Screening crystals that contain ruthenium for a target maximum zone-centre phonon frequency without LO shift

Task: find which of 14 crystals that contain ruthenium has a maximum zone-centre phonon frequency without LO shift of 219.21 cm⁻¹, within 20.00 cm⁻¹. The maximum zone-centre phonon frequency without LO shift is calculated for one candidate at a time with PET-OMat-S in UPET 0.3.1.

Candidates and their known mean atomic mass:

```
candidate,mean atomic mass (u)
Ti2NiRu (P4/mmm),63.9
NiRuGe2 (Pmn2_1),76.3
PtIr3Ru2Si3 (Amm2),117.6
Pt3Ru3W2 (P-6m2),157.0
Co3RuN (C2),58.4
RuMoN2 (P-6m2),56.3
PtRuSiGe (P4mm),99.2
NbRuB (P-62m),68.3
CoNi2Ru (F-43m),69.3
Co2NiRu3 (P-3m1),80.0
V2CoRuO6 (R3),35.8
Ru3W3P2 (Pm),114.6
Ru6SiGe2 (P-6),86.6
Ni6PtRu (Pmm2),81.0
```

Earlier results for crystals that contain ruthenium indicate that those with a higher mean atomic mass mostly have a lower maximum zone-centre phonon frequency without LO shift, and the search uses this. Run 1: PtRuSiGe, giving 312.12 cm⁻¹. This is too high, so the next candidate has a higher mean atomic mass: PtIr3Ru2Si3, with 117.6 u. It gives 426.33 cm⁻¹. PtIr3Ru2Si3 runs against the heuristic: its result lies further from the target. Other factors than mean atomic mass matter, so the search continues. To lower the result, Pt3Ru3W2 is tried, with a higher mean atomic mass of 157.0 u. It gives 229.65 cm⁻¹. This is the crystal being looked for. The search ends after three runs.